Question: which of 12 films with (001) faces that contain oxygen has an electron affinity of 3.65 eV, within 0.08 eV? We calculate the electron affinity with LDA in SIESTA 5.4.2, one candidate at a time. Before these calculations, the structures had been relaxed with PBE. The table lists the band gap of every candidate, taken from earlier calculations.

```
candidate,crystal structure,film,band gap (eV)
Ag2SO4(001),Fddd,9.2 Å,1.4
HfGeO4(001),I4_1/a,7.9 Å,3.4
FeSiO3(001),C2/c,5.0 Å,0.3
HfO2(001),P2_1/c,5.2 Å,4.1
SrMoO4(001),I4_1/a,9.1 Å,3.5
GeO2(001),rutile,7.3 Å,0.2
Ba2MnO3(001),C2/c,19.0 Å,0.6
Al4SiO8(001),C2/m,7.4 Å,2.2
Ga2Ge2O7(001),C2/c,13.9 Å,2.5
ScAlO3(001),Pnma,7.5 Å,3.6
HfCdO3(001),C2/m,14.1 Å,2.5
ZrSiO4(001),I4_1/a,5.3 Å,3.9
```

For films with (001) faces that contain oxygen, earlier results point one way: a larger band gap mostly comes with a smaller electron affinity. The choice of candidate follows this.

HfCdO3(001) first. Its electron affinity is 4.04 eV.

The result is above the target, so we move to a larger band gap. HfGeO4(001) has 3.4 eV and gives 4.37 eV.

HfGeO4(001) went the wrong way, against the rule of thumb. The band gap does not decide everything. We continue. Since that is too high, we pick a crystal with a larger band gap, namely HfO2(001) at 4.1 eV. It gives 3.20 eV.

Join the last two results with a straight line and the target falls at a band gap near 3.8 eV. We take ZrSiO4(001), with 3.9 eV, and get 3.70 eV.

So this is the crystal we were looking for.